We look for the pressure that brings the lattice parameter c of Na2GaCoO4 (P-3m1) to 10.19 Å, within 0.02 Å, using PBE calculations in VASP 6.6.1. We can compute the crystal only at 0, 5, 10, 15 and 20 GPa.

Starting at 20 GPa, we get 10.14 Å.

The value so far is too low. Since pressure usually shortens the lattice parameters, the next run moves to 15 GPa, which gives 10.25 Å.

Neither 15 GPa nor 20 GPa hits the target within the tolerance, although these neighbouring settings bracket 10.19 Å. The closest result belongs to 20 GPa, at 10.14 Å. Drawing a straight line between the two gives an estimate of about 17.7 GPa for where the target lies.